Finding the pressure that gives LaNbSe4 (P-4m2) the wanted volume per atom

To find out which pressure brought the volume per atom of LaNbSe4 (P-4m2) to 23.648 Å³ (within 0.070 Å³), I did a series of calculations in VASP with PBEsol. Only the settings 0, 1.5, 3 and 4.5 GPa were available for runs, so I could not check anything in between.

My first run was at 0 GPa. It gave 25.004 Å³. The result so far was too high, and pressure lowers the volume per atom. That pointed to 3 GPa as the next setting, which gave 24.069 Å³. Drawing a straight line through the last two results put the target at roughly 4.4 GPa, so I ran the closest available setting, 4.5 GPa. It gave 23.661 Å³. That matched the target of 23.648 Å³ within the tolerance, so I stopped.